### Search for the thickness of a film with (001) faces that gives W2Mo (I4/mmm) a target density of states near the Fermi level

At which thickness of a film with (001) faces does W2Mo (I4/mmm) have a density of states near the Fermi level of 0.989 states/eV per atom? A deviation of up to 0.060 states/eV per atom is accepted. The search uses optB88-vdW calculations run in VASP 6.6.1. Calculations can be performed at 4.7, 9.5, 14.2 and 18.9 Å and at no other setting.

The first setting is 4.7 Å. It yields 1.989 states/eV per atom.

Step one took the extreme setting. The value came out too high. This leaves settings on a single side. 14.2 Å is chosen next. The result is 0.838 states/eV per atom.

One result is above the target and one below, at 4.7 Å and 14.2 Å. The next setting, 9.5 Å, lies between them. It gives 1.020 states/eV per atom.

This matches the target of 0.989 states/eV per atom closely enough. The search ends.